**Search over thickness of a film with (10-10) faces for a prescribed mean nearest-neighbour distance in ZrTi2 (P6/mmm)**

Calculations with PBE in CP2K were used to find the thickness of a film with (10-10) faces that brings the mean nearest-neighbour distance of ZrTi2 (P6/mmm) to 2.744 Å within 0.004 Å. Within this data set, the setting takes the values 4, 8.1, 12.1 and 16.1 Å only.

The search starts at 4 Å, with a result of 2.698 Å.

An end setting was used first and its value is too low. Only one side is left to search, and 8.1 Å comes next, with 2.743 Å. This is within the tolerance, and the search ends after two runs.